## Selecting one of the crystals that contain chromium by net spin moment per atom

I looked among 12 crystals that contain chromium for a net spin moment per atom of 1.812 μB, within 0.060 μB. The net spin moment per atom was calculated for one candidate after another, with MS2 in VASP 6.6.1. For the structures I relied on a prior relaxation with PBEsol.

The table below lists the density of states near the Fermi level of each candidate, taken from earlier calculations.

| candidate | DOS within 0.2 eV of the Fermi level (states/eV per atom) |
|---|---|
| ZrCrN2 (P-3m1) | 0.226 |
| CrAl8Mo (C2/m) | 0.328 |
| MnCrSeS (P3m1) | 0.282 |
| ZnCrFeHg (P4mm) | 0.464 |
| ZrCrN2 (P-6m2) | 0.375 |
| NbCr4C5 (R-3m) | 0.392 |
| CrTe (NiAs type) | 0.597 |
| CrMoN3F3 (Cm) | 0.097 |
| CrN (rock salt) | 0.566 |
| HfCrCN (R3m) | 0.273 |
| TaNbCrN3 (Imm2) | 0.347 |
| TiCr4C5 (R-3m) | 0.387 |

Among crystals that contain chromium, earlier results show that those with a higher density of states near the Fermi level mostly have a larger net spin moment per atom. I used this to guide the choice. The first candidate is CrAl8Mo, and its net spin moment per atom comes out as 0.095 μB. Too low, so I looked for a higher density of states near the Fermi level and took CrTe (0.597 states/eV per atom). The result is 1.816 μB. This crystal meets the target of 1.812 μB, and I ended the search here.